This section determines the pressure at which AlCu3 (Fm-3m) attains a lattice parameter a of 5.72 Å, within 0.01 Å, using PBEsol calculations carried out in SIESTA. Calculations are available at 0, 5, 10, 15 and 20 GPa and at no other settings.

At 0 GPa, the starting point, the result is 5.78 Å.

The value so far is too high. Since pressure usually shortens the lattice parameters, the next setting is 5 GPa, which gives 5.72 Å. Since this falls within the tolerance, the search is complete.